### Selecting among crystals that contain tungsten by minimum direct gap

This section follows a search through 10 crystals that contain tungsten for a minimum direct gap of 0.81 eV, with a tolerance of 0.02 eV, where each candidate was calculated in turn with PBEsol in GPAW 26.7.0. The calculations start from structures that had already been relaxed with rev-vdW-DF2.

The following table gives the known mean atomic mass of each candidate.

```
candidate,mean atomic mass (u)
W3MoTe2Se6 (Pm),114.7
WMoTe3S (Pmc2_1),115.8
WMoTe3Se (C2/m),123.6
W2Te3Se (P3m1),138.2
WMoSe4 (P-3m1),99.3
WTeS (P6_3mc),114.5
WMoTe4 (Pmma),131.7
WMoTe4 (C2/m),131.7
WMoTe2Se2 (Pm),115.5
W4Te7Se (P3m1),142.3
```

The choice of candidates was guided by a trend seen earlier for crystals that contain tungsten: where the mean atomic mass is higher, the minimum direct gap is mostly smaller. The first calculation, for W4Te7Se, gives a minimum direct gap of 0.67 eV. Being too low, the result leads to WMoTe4 (Pmma), a candidate with a lower mean atomic mass of 131.7 u. Its calculation gives 0.79 eV. That matches 0.81 eV within the tolerance, so this crystal is the one being looked for.